The question is at which shear strain between [1-100] and [0001] the band gap of SiC (P6_3mc) reaches 2.86 eV, within 0.01 eV. I answered it with rMGGAC calculations in VASP. Structure relaxation was done earlier, with HSE06. We can only run the calculations at 0, +1.2, +2.4 and +3.6 %.

Run one, at 0 %: 2.90 eV.

With the first run at the limit of the range giving a value that was too high, every remaining setting lies on one side of it. Next in line was +1.2 %, which gave 2.86 eV. That is within the tolerance of the target, so the search ends here.